### Finding a crystal with the wanted formation energy among crystals that contain tungsten

The target was a formation energy of −2.0075 eV/atom, within 0.0800 eV/atom, and the candidates were 14 crystals that contain tungsten. I calculated them one at a time with PBE in CP2K 2026.2. The table below gives the known mean atomic mass of each candidate.

| candidate | structure | mean atomic mass (u) |
|---|---|---|
| HfW2SnN4O4 | Cm | 65.41 |
| WMoSi2Ge2 | Cm | 80.20 |
| ZrTaWSi6 | P2 | 69.39 |
| WMo4 | R-3m | 113.53 |
| ZrW3Si4 | Pmm2 | 94.39 |
| HfTa2W4N7 | C2/m | 98.13 |
| TaWMo2CN3 | P3m1 | 76.34 |
| WO2 | P4_2/mnm | 71.95 |
| TiAlWC | P-6m2 | 67.67 |
| NbW4 | I4/mmm | 165.65 |
| TiTaW2 | Pmmm | 149.12 |
| Li2WO3 | C2/c | 40.95 |
| W2SeO9 | Cmmm | 49.22 |
| Hf2WMoSi4 | Pmm2 | 93.64 |

I relied on a trend seen in earlier results for crystals that contain tungsten: a higher mean atomic mass mostly came with a higher formation energy.

The first candidate was Hf2WMoSi4, and its formation energy came out as −0.2896 eV/atom. The result was above the target, so the next candidate needed a lower mean atomic mass. I chose Li2WO3 (40.95 u), which gave −1.9967 eV/atom. That matched the target of −2.0075 eV/atom within the tolerance, which made this crystal the answer.